At which strain along [001] under uniaxial stress does the uniaxial stress of ZrPtS4 (C2/m) come to -0.740 GPa, within 0.100 GPa? The question is addressed by calculations with rVV10, carried out in the unnamed plane-wave code. Because the runs were restricted to -1.6, -0.8, +0.8 and +1.6 %, intermediate settings are not considered here.

The search begins at +1.6 %, where the result is 1.187 GPa. Given that more stretching needs more tensile stress, and that the present value is too high, the setting +0.8 % follows. Its result is 0.573 GPa. From a straight line through the latest two points, the target is expected at about -0.91 %. The next run therefore uses -0.8 %, the closest available setting, and yields -0.685 GPa. That value is acceptable, and the search is complete.